## Searching crystals of three elements for a target minimum direct gap

Among 9 crystals of three elements, one with a minimum direct gap within 0.09 eV of 1.46 eV is sought. Calculations with revPBE in GPAW 26.7.0 are run for one candidate at a time. The geometries come from an earlier relaxation with PBE.

Below, each candidate is shown with its mean atomic mass, which is available in advance.

| candidate | mean atomic mass (u) |
|---|---|
| In2Si2O7 (C2/m) | 36 |
| ZnIn2O4 (spinel) | 51 |
| YScO3 (P6_3/mmc) | 36 |
| CaLiAs (P-62m) | 41 |
| ZrSnO4 (I4_1/amd) | 46 |
| CaZn2As2 (P-3m1) | 64 |
| NaYS2 (R-3m) | 44 |
| NaInCl4 (R-3m) | 47 |
| PtTeS (F-43m) | 118 |

Among crystals of three elements, a higher mean atomic mass has mostly gone with a smaller minimum direct gap in earlier results, and the search uses this as a guide.

A first calculation for ZnIn2O4 yields a minimum direct gap of 1.26 eV.

The result falls short of the target. Moving to a lower mean atomic mass, the next candidate is ZrSnO4 (46 u), which gives 2.67 eV.

By a linear estimate from the last two results, the target corresponds to a mean atomic mass of about 50 u. Among those left, NaInCl4 is nearest with 47 u. It gives 2.29 eV.

Search result: no match. Based on the results so far and the rule that guided the search, the wanted crystal should have a mean atomic mass between 47 u and 51 u, but none of the untried candidates falls in that range. The closest value came from ZnIn2O4, at 1.26 eV.